## Screening point defects in crystals that contain nitrogen for a target change in volume per atom

We sought, among 11 point defects in crystals that contain nitrogen, a crystal with a change in volume per atom of -4.24 % to within 0.40 %. Candidates were calculated one after another with PBEsol using ABINIT.

The distance to the site's neighbours of each candidate, known from earlier calculations, is listed in the following table.

```json
[
  {"candidate": "HfN", "crystal structure": "rock salt", "defect": "25% Li", "mean distance to neighbours (Å)": 2.2146},
  {"candidate": "Nb3CN2", "crystal structure": "I4/mmm", "defect": "16.7% Ta", "mean distance to neighbours (Å)": 2.1912},
  {"candidate": "AlGaPN", "crystal structure": "P3m1", "defect": "Pb-doped, +2% biaxial strain in the (0001) plane, cell of 36 atoms", "mean distance to neighbours (Å)": 2.3034},
  {"candidate": "MoN", "crystal structure": "P6_3mc", "defect": "12.5% W", "mean distance to neighbours (Å)": 2.1536},
  {"candidate": "YScN2", "crystal structure": "C2/m", "defect": "25% C", "mean distance to neighbours (Å)": 2.4052},
  {"candidate": "Sc5InN6", "crystal structure": "P-3m1", "defect": "16.7% Si", "mean distance to neighbours (Å)": 2.8100},
  {"candidate": "Sr2N", "crystal structure": "R-3m", "defect": "25% B", "mean distance to neighbours (Å)": 2.7466},
  {"candidate": "ScN", "crystal structure": "I4/mmm", "defect": "12.5% Ge, −3% biaxial strain in the (001) plane", "mean distance to neighbours (Å)": 2.3721},
  {"candidate": "Ga2InN3", "crystal structure": "P6_3mc", "defect": "16.7% C", "mean distance to neighbours (Å)": 2.0310},
  {"candidate": "ZrN", "crystal structure": "rock salt", "defect": "25% P", "mean distance to neighbours (Å)": 2.3773},
  {"candidate": "Ge3Sn3N8", "crystal structure": "Pm", "defect": "12.5% C", "mean distance to neighbours (Å)": 2.0453}
]
```

Earlier results for point defects in crystals that contain nitrogen show that those with a larger distance to the site's neighbours mostly have a larger change in volume per atom. This trend was used to guide the choice among the candidates.

The calculation for Sr2N with 25% B, taken first, gives 6.02 %.

With the value above the target, the search moved to HfN with 25% Li, a crystal with a smaller distance to the site's neighbours (2.2146 Å), which gives -4.36 %.

This agrees with the target of -4.24 % within the tolerance, so this crystal is the one sought, identified after two runs.